Goal: an elastic constant C11 of 281.06 GPa ± 8.00 GPa among 12 crystals that contain scandium. Candidates are calculated one by one (MACE-MPA-0, MACE 0.3.16).

Each candidate's formation energy, taken from earlier calculations, is listed below.

| candidate | formation energy (eV/atom) |
|---|---|
| Sc2AlGaN4 (P3m1) | -1.2790 |
| LaScNb2O8 (I-4) | -3.1572 |
| Sc2SnPbO6 (R-3) | -2.5076 |
| YSc4InN6 (P4mm) | -1.5071 |
| ScInN2 (P-4m2) | -0.7904 |
| Sc6VTe2 (P-62m) | -0.5200 |
| LuSc2AlO6 (P-6m2) | -3.4393 |
| ScInN2 (P4/mmm) | -0.8030 |
| Sc2Ni3S2 (R-3m) | -0.7499 |
| LuScO3 (R-3c) | -3.5530 |
| ScInO3 (R3c) | -2.6797 |
| Sc2N (I4_1/amd) | -1.3064 |

Among crystals that contain scandium, a higher formation energy has mostly gone with a lower elastic constant C11 in earlier results, and the choice follows this. The first candidate is Sc2Ni3S2, with an elastic constant C11 of 158.16 GPa. Below the target, so a lower formation energy is needed: ScInO3, at -2.6797 eV/atom, gives 274.39 GPa. This crystal is therefore the answer, found after two runs.